A search is made among 11 crystals of space group I4mm for a shear modulus of 117 GPa, within 5 GPa. One candidate at a time is calculated, with PET-OMAD-S in UPET 0.3.1. Values of mean nearest-neighbour distance from earlier calculations are given for each candidate in the table below.

<table>
<tr><th>candidate</th><th>mean nearest-neighbour distance (Å)</th></tr>
<tr><td>Ti2NbCN2</td><td>2.098</td></tr>
<tr><td>ZrW3Si7Ge</td><td>2.630</td></tr>
<tr><td>Zr2Hf2TiN5</td><td>2.184</td></tr>
<tr><td>SrGa3Pt</td><td>2.645</td></tr>
<tr><td>La2Sc2SiPb</td><td>3.002</td></tr>
<tr><td>Ti3NbGe2</td><td>2.621</td></tr>
<tr><td>Hf2NbCN2</td><td>2.215</td></tr>
<tr><td>Cu2AuPdSn2</td><td>2.649</td></tr>
<tr><td>BaGa3Pt</td><td>2.698</td></tr>
<tr><td>K4Li4SeS3</td><td>2.741</td></tr>
<tr><td>Zr2NbCN2</td><td>2.226</td></tr>
</table>

The choice was guided by earlier results for crystals of space group I4mm: where the mean nearest-neighbour distance is larger, the shear modulus is mostly lower.

First candidate: K4Li4SeS3. Result: 17 GPa. The value lies below the target. A smaller mean nearest-neighbour distance is therefore sought, and Zr2NbCN2, at 2.226 Å, gives 146 GPa. To bring the result down, Ti3NbGe2 is calculated next, with a larger mean nearest-neighbour distance of 2.621 Å. It gives 54 GPa. Between 2.226 Å and 2.621 Å is where the mean nearest-neighbour distance of the wanted crystal is expected to lie, according to the results obtained and the rule followed. No untried candidate is found there, so the search is ended without a match. Of the crystals computed, Zr2NbCN2 came closest, at 146 GPa. In total, three runs were made.